The target is a maximum zone-centre phonon frequency without LO shift of 335.5 cm⁻¹, with a tolerance of 20.0 cm⁻¹. We compute candidates from 17 crystals of space group Imm2 one after the other, using SevenNet-l3i5+D3(BJ) in SevenNet.

Before the search starts, we list the mean nearest-neighbour distance of each candidate from earlier calculations.

| candidate | mean nearest-neighbour distance (Å) |
|---|---|
| Sc2CO5 | 1.64 |
| In7As3P3N | 2.51 |
| SrCaZr2O6 | 2.16 |
| ScAlInN3 | 2.11 |
| BaTi2SnO6 | 1.99 |
| HfSi2GeO8 | 1.81 |
| Al5SbAs2P2 | 2.43 |
| MgSc2HfO6 | 2.01 |
| BaCaTi2O6 | 2.05 |
| AlInCu2O4 | 1.90 |
| SrCaHf2O6 | 2.14 |
| MgSc2SnO6 | 2.02 |
| Ga5SbAs2P2 | 2.43 |
| TaNbP2 | 2.51 |
| Al2GaBi3 | 2.76 |
| AlIn2N3 | 1.99 |
| MgSc2PbO6 | 2.05 |

Among crystals of space group Imm2, a larger mean nearest-neighbour distance has mostly gone together with a lower maximum zone-centre phonon frequency without LO shift in earlier results, and the search makes use of this. We begin with MgSc2SnO6 and find 667.4 cm⁻¹. To lower the result, we pick Al5SbAs2P2, whose mean nearest-neighbour distance is larger at 2.43 Å. The calculation gives 414.4 cm⁻¹. Since the result is too high, we go to a larger mean nearest-neighbour distance: TaNbP2, at 2.51 Å, gives 342.1 cm⁻¹. This crystal is the one the search looks for, and the search ends after three runs.